Which of 10 crystals that contain platinum has a Debye temperature of 294 K, within 3 K? Candidates are calculated one after another with EAM in LAMMPS 22 Jul 2025.

Known values of mean atomic mass for all candidates are listed below.

```
candidate          mean atomic mass (u)
FeCo2Pt (Pmmm)                    92.20
Ni2PdPt (Cmmm)                   104.72
Fe4Ni2PdPt (Pmm2)                 80.28
CoCu3Pt3 (Imm2)                  119.26
Fe3Ni4Pt (P4/mmm)                 74.67
NiPt2W (P4/mmm)                  158.17
Co3NiPdPt (Pmm2)                  89.50
Ni2PdPt (P4mm)                   104.72
Fe3CoNi6Pt2 (Pm)                  80.73
Ti2Al5Pt (P2)                     53.22
```

Earlier results for crystals that contain platinum show that those with a higher mean atomic mass mostly have a lower Debye temperature. This guides the choice among the candidates.

The first candidate is Fe3Ni4Pt, with a Debye temperature of 337 K.

With the result too high, Ni2PdPt (Cmmm) is chosen for its higher mean atomic mass of 104.72 u. It returns 292 K.

With this result, the crystal sought has been found, and the search stops after two runs.